Here is how I found the strain along [100] under uniaxial stress at which Ba2TaRuO6 (P4/mmm) has a mean nearest-neighbour distance of 2.1435 Å, to within 0.0009 Å. All runs were done with r2SCAN in VASP 6.6.1. Runs are possible only at -3, -2, -1 and 0 %, so that is the set of settings to choose from.

The first run, at 0 %, gave 2.1557 Å. Since the value was too high and stretching a crystal usually moves its atoms apart, the sensible next step was -1 %. It gave 2.1494 Å. Drawing a straight line through the last two results puts the target at roughly -1.9 %. The closest setting I could use was -2 %, and there the result was 2.1434 Å. Since this lies within the tolerance, the search was complete after three runs.

All of the runs described so far are listed below, from first to last.

```json
[
  {"strain (%)": 0, "mean nearest-neighbour distance (Å)": 2.1557},
  {"strain (%)": -1, "mean nearest-neighbour distance (Å)": 2.1494},
  {"strain (%)": -2, "mean nearest-neighbour distance (Å)": 2.1434}
]
```